Aim: among 12 films that contain antimony, find one with an ionisation energy of 5.01 eV, within 0.02 eV. Candidates are calculated one by one with revPBE in GPAW 26.7.0. Geometries come from an earlier relaxation with PBE.

Known band gap per candidate, taken from previous calculations:

| candidate | crystal structure | film | band gap (eV) |
|---|---|---|---|
| Sb4Te5Se(010) | C2/m | 4.2 Å | 1.440 |
| CoSbS(001) | P2_13 | 8.8 Å | 0.177 |
| Zr2Rh2BiSb(11-20) | R3m | 9.0 Å | 0.242 |
| AlGaSbP(11-20) | P3m1 | 8.3 Å | 1.249 |
| Ga2SbP(110) | – | 9 Å, P at the surface | 0.418 |
| GaAlSb2(11-20) | R3m | 8.8 Å | 0.809 |
| AlInSbP(11-20) | R3m | 8.5 Å | 0.955 |
| GaInSbAs(11-20) | R3m | 8.8 Å | 0.775 |
| GaSb(110) | zinc blende | 4.4 Å | 0.990 |
| Ga4SbAsP2(100) | – | 8 Å, Sb at the surface | 1.475 |
| In2SbAs(11-20) | R3m | 9.1 Å | 0.721 |
| Al4Ga2Sb3As3(100) | – | 8 Å, Sb at the surface | 0.632 |

The choice of candidate relies on earlier results for films that contain antimony, in which a larger band gap mostly came with a higher ionisation energy. First run on Ga4SbAsP2(100): 5.10 eV. Since the value is above the target, AlGaSbP(11-20) follows, with its smaller band gap of 1.249 eV. It gives 5.00 eV. The target was 5.01 eV, and this crystal meets it. Search stopped after two runs.